Looking for a target electron affinity among films that contain tellurium

Goal: among 12 films that contain tellurium, find one whose electron affinity is 3.79 eV, allowing 0.04 eV either way. We run PBE+D3(BJ) in GPAW for one candidate at a time. Before these calculations, all structures were relaxed with PBEsol. We start from the band gap of the candidates, which earlier calculations have already provided.

| candidate | crystal structure | film | band gap (eV) |
|---|---|---|---|
| LiSbTe2(11-20) | R-3m | 8.5 Å | 0.674 |
| In2Te5(100) | I4/m | 12.0 Å | 0.932 |
| ZnCdTeSe(11-20) | P3m1 | 8.5 Å | 1.619 |
| Al2TeC(11-20) | R3m | 12.7 Å | 0.433 |
| CdTe(11-20) | wurtzite | 13.8 Å | 1.422 |
| AgInTe2(11-20) | R3m | 6.9 Å | 0.375 |
| NaSbTe2(11-20) | R-3m | 10.9 Å | 0.553 |
| MgZn2Te3(11-20) | P3m1 | 8.7 Å | 2.066 |
| ZnTe(10-10) | – | 7 Å, Te at the surface | 1.831 |
| HgTe(10-10) | P3_121 | 6.5 Å | 0.505 |
| LiInTe2(11-20) | P3m1 | 9.0 Å | 1.135 |
| MgTe(11-20) | wurtzite | 11.4 Å | 2.708 |

For films that contain tellurium, earlier results suggest that the band gap and the electron affinity tend to move in opposite directions: a larger band gap mostly means a smaller electron affinity. That guides which candidate to try.

1. First up is HgTe(10-10), with an electron affinity of 4.28 eV.
2. Too high, so the next candidate should have a larger band gap. We take CdTe(11-20) (1.422 eV) and get 3.89 eV.
3. A linear estimate based on the last two results lands at a band gap of about 1.657 eV. The nearest remaining candidate, ZnCdTeSe(11-20) (1.619 eV), gives 3.82 eV.

This crystal meets the target of 3.79 eV within the tolerance, and the search ends.